For Si (diamond), the lattice parameter a should be 5.3320 Å, within 0.0060 Å. Which pressure gives this? SCC-DFTB calculations in DFTB+ are used to find out. The available settings are 0, 2, 4, 6 and 8 GPa, and no others.

First run: 0 GPa. Result: 5.4596 Å. So far the value is too high. Since pressure usually shortens the lattice parameters, we move to 4 GPa. The result is 5.3906 Å.

A linear estimate from the last two runs gives about 7.4 GPa. The closest setting we can use is 8 GPa. The result is 5.3304 Å. That is close enough. The search took three runs.